Which of 9 crystals that contain oxygen had a density of 11.168 g/cm³, within 0.200 g/cm³? The density was calculated for one candidate at a time with PBE in VASP.

Before the search, the mean atomic mass was on hand for all candidates:

```
candidate	structure	mean atomic mass (u)
HfTaO4	P2_1/c	70.6
AgPO3	Fd-3m	37.4
SiGeSnO6	P1	35.0
CaTaO3	I4/mcm	53.8
CdHOF	P6_3mc	37.1
IrBiO3	P4mm	89.8
MnIrBi2O6	P4mm	76.1
K3S2O	P3	32.9
NbCu2SbO6	R-3	43.8
```

Among crystals that contain oxygen, a higher mean atomic mass had mostly gone together with a higher density in earlier results. The search made use of this.

The calculation for HfTaO4, the first candidate, gave 9.459 g/cm³. With the result too low, the next pick was MnIrBi2O6, whose mean atomic mass was higher at 76.1 u. It gave 9.525 g/cm³. Too low, and the search moved to a higher mean atomic mass, choosing IrBiO3 (89.8 u), which gave 11.183 g/cm³. That was close enough to 11.168 g/cm³, so this crystal was the one the search had been looking for. It took three runs.